Which of 11 films with (010) faces that contain selenium has an ionisation energy of 4.6 eV, within 0.1 eV? Candidates were calculated one at a time with PBE in VASP.

The candidates, with their mean nearest-neighbour distance from earlier calculations, were as follows.

| candidate | crystal structure | film | mean nearest-neighbour distance (Å) |
|---|---|---|---|
| Cd3TeSeS(010) | Imm2 | 4.4 Å | 2.59 |
| CsRbLu2Se4(010) | C2/m | 8.4 Å | 2.91 |
| GeSn2Te2Se(010) | P2_1/m | 8.7 Å | 2.81 |
| Zn2Hg3Te4Se(010) | Cm | 6.7 Å | 2.65 |
| Sb4Te3Se3(010) | C2/m | 6.2 Å | 2.70 |
| BiSb3Te5Se(010) | Cm | 4.3 Å | 2.76 |
| BiSb3Te3Se3(010) | Cm | 8.3 Å | 2.71 |
| CuAgGeSe3(010) | Cm | 4.1 Å | 2.38 |
| Zn2CdSe3(010) | Imm2 | 18.7 Å | 2.49 |
| InCuSeS(010) | Cc | 12.2 Å | 2.37 |
| Si4SeO7(010) | – | 9 Å, Se at the surface | 1.64 |

Earlier results for films with (010) faces that contain selenium showed that those with a larger mean nearest-neighbour distance mostly had a lower ionisation energy. This guided the choice of candidates. The calculation for Sb4Te3Se3(010), taken first, gave 4.8 eV. The result was too high. Next came CsRbLu2Se4(010), with a larger mean nearest-neighbour distance of 2.91 Å, which gave 4.3 eV. By a straight line through the last two points, the target lay at a mean nearest-neighbour distance of about 2.78 Å. Among the remaining candidates BiSb3Te5Se(010) was nearest (2.76 Å) and gave 5.0 eV. A straight line through the last two results put the target at a mean nearest-neighbour distance of about 2.85 Å. Of the candidates left, GeSn2Te2Se(010) came nearest, at 2.81 Å, and gave 4.6 eV. This one fell within the tolerance and was taken as the result of the search for 4.6 eV.